### WMoTe4 (P-3m1) and biaxial strain in the (0001) plane: a step-by-step search for a wanted minimum direct gap

Here we search for the biaxial strain in the (0001) plane that brings the minimum direct gap of WMoTe4 (P-3m1) to 1.32 eV, to within 0.01 eV. Each trial is a calculation with HSE06@PBE in GPAW. The structures used here were not relaxed with the same method but had been relaxed beforehand with rev-vdW-DF2. Only -1.5, -0.75, 0, +0.75 and +1.5 % are available as settings for the runs, and any answer must be chosen from among them.

We begin with a first run at 0 %, which gives 1.45 eV.

So far the result is too high. With only one point we do not know which way the setting should move, so a second run at -1.5 % follows, giving 1.60 eV.

If we draw a straight line through the two most recent results, it meets the target near +1.30 %. We therefore run at +1.5 %, the closest available setting, and get 1.32 eV.

That result is close enough to the target, 1.32 eV, and the search ends after three runs.

It helps to see the runs side by side, so the table that follows collects them in the order we ran them.

| strain (%) | minimum direct gap (eV) |
|---|---|
| 0 | 1.45 |
| -1.5 | 1.60 |
| 1.5 | 1.32 |